**Picking a candidate from crystals of space group Cm with a given minimum direct gap**

To find which of 10 crystals of space group Cm has a minimum direct gap of 0.453 eV within 0.100 eV, I calculated the minimum direct gap for one candidate at a time with r2SCAN in VASP 6.6.1. The crystal structures were relaxed beforehand with PBEsol, not with the method used for these values.

For each candidate the mean atomic mass is already available:

```
candidate	mean atomic mass (u)
Ta3NbO10	56.84
AlGa2InSb4	96.04
Al3In2Sb2As3	77.89
Ga2InN3	49.38
KLiMoO4	29.43
MgZn2CdSe4	72.92
GaInN2	53.14
YAl3In2N6	40.29
ScInO3	41.55
YAl2InN4	39.21
```

For crystals of space group Cm, previous results suggest that the mean atomic mass and the minimum direct gap tend to move in opposite directions. So a candidate with a higher mean atomic mass is likely to have a smaller minimum direct gap.

Starting with KLiMoO4, the result is 4.457 eV.

We are above the target, so I chose AlGa2InSb4, which has a higher mean atomic mass (96.04 u). The calculation gives 0.412 eV.

So this crystal is the one, found after two runs.